# Adjusting the mean nearest-neighbour distance of Sn2SeS3 (single layer) by share of Sn replaced by Hf

At which share of Sn replaced by Hf does Sn2SeS3 (single layer) have a mean nearest-neighbour distance of 2.6070 Å, within 0.0020 Å? Calculations with MACE-MPA-0 in MACE provide the answer. We cannot choose the setting freely, because runs are possible only at 0, 25, 50, 75 and 100 %.

The first run, at 100 %, gives 2.5651 Å. Since the first run, made at the end of the range, gave a value that was too low, every setting that could raise it lies on the same side. We take 75 % next and find 2.5729 Å. The last step went the right way but not far enough, so the next run is at 50 %, further on. It gives 2.5877 Å. A linear estimate based on the last two runs places the target at roughly 17 %. At 25 %, the closest setting we can use, the result is 2.5962 Å. The change was in the right direction, yet too small. Going further, to 0 %, gives 2.6076 Å. The result therefore meets the target of 2.6070 Å within the tolerance, and we end the search.